The aim of this search is to find the strain along [001] under uniaxial stress at which the band gap of Ba2ZrPbO6 (P4/mmm) reaches 0.889 eV, within 0.030 eV. The question is answered with PBEsol calculations in VASP. Only the settings -3, -1.5, 0, +1.5 and +3 % are available for the runs.

The search begins at 0 %, where the result is 0.565 eV.

This falls short of the target. To learn which way the setting has to go, a second run is made at +3 %, giving 0.227 eV.

By a linear estimate from the two most recent runs, the target lies at about -2.9 %. The calculation at the nearest available setting, -3 %, gives 0.899 eV.

This is within the tolerance, and the search ends here after three runs.

The runs discussed so far are summarised in the table below, which keeps the order in which they were performed.

```
strain (%)  band gap (eV)
0                   0.565
3                   0.227
-3                  0.899
```